The question is at which biaxial strain in the (001) plane the strain normal to the plane of ZrTiTa2N4 (Pmm2) comes to −0.6 %, within 0.1 %. It was answered by calculations with PET-OMAD-S using UPET. Runs are restricted to the settings -2, -1, +1 and +2 %.

Initially, a value of 0.7 % was obtained at −1 %. The result up to this point was too high. This, together with the fact that a crystal that is stretched in a plane usually gets thinner across it, led to +1 % being calculated next, and −0.6 % was obtained. The value agrees with the target of −0.6 % within the tolerance, and the search was therefore stopped after two runs.